The question addressed here is what thickness of a film with (11-20) faces gives TiSiC2 (R3m) a mean nearest-neighbour distance of 1.8833 Å, allowing a deviation of 0.0010 Å. It is answered by calculations with PET-MAD-S 1.6+D3(BJ) in UPET. Calculations are available only at 4.8, 6.3, 7.9 and 9.5 Å.

The value obtained at 6.3 Å, the starting point, is 1.8654 Å.

The result lies too low, and one run alone does not indicate the direction of change. A second calculation at 4.8 Å yields 1.8629 Å.

Reversing direction to 7.9 Å gives 1.8806 Å, as the previous step had led away from the target.

The previous step approached the target without reaching it. A run further along, at 9.5 Å, gives 1.8840 Å.

The tolerance is satisfied with this run, which concludes the search after four runs.